Question: at which pressure does the mean nearest-neighbour distance of TiWSe2S2 (P3m1) reach 2.457 Å, within 0.001 Å? We answer it with calculations using rev-vdW-DF2 in Quantum ESPRESSO. The available settings are 0, 1.5, 3 and 6 GPa. There are no runs at any other setting.

The first run is at 0 GPa and gives 2.462 Å. Current value: too high. The physics says that pressure usually brings the atoms closer together, so the next setting is 3 GPa, and it yields 2.449 Å. A linear estimate from the last two runs gives about 1.2 GPa. The closest available setting is 1.5 GPa, and it gives 2.455 Å. 0 GPa and 1.5 GPa are neighbouring settings, and the target of 2.457 Å lies between their results. Neither result is within the tolerance, so no setting qualifies. The closest is 1.5 GPa, at 2.455 Å. A straight line between the two results reaches 2.457 Å at about 1.1 GPa.